**Search for a target refractive index among crystals of space group I4/mmm**

This entry documents a search among 10 crystals of space group I4/mmm for a refractive index of 1.896 (tolerance 0.030), evaluating candidates individually with r2SCAN in the unnamed plane-wave code.

For reference, the minimum direct gaps of the candidates, taken from earlier calculations, are as follows.

| candidate | minimum direct gap (eV) |
|---|---|
| PaNa3F8 | 5.0 |
| Ba2PbO4 | 2.2 |
| Ba2ZrO4 | 3.8 |
| K2Na3F5 | 6.7 |
| Cd2SiO4 | 2.7 |
| K2MgH4 | 4.4 |
| BaO2 | 2.7 |
| Ca4As2O | 1.8 |
| SrO2 | 3.5 |
| Sr2SiO4 | 5.2 |

Earlier results for crystals of space group I4/mmm show that those with a larger minimum direct gap mostly have a lower refractive index. This guides the choice of the next candidate.

The first candidate is Ca4As2O, with a refractive index of 2.631.

To bring the result down, a crystal with a larger minimum direct gap is chosen, namely Sr2SiO4 at 5.2 eV, and it yields 1.881.

This value lies within the tolerance, which identifies the crystal sought. The search stops after two runs.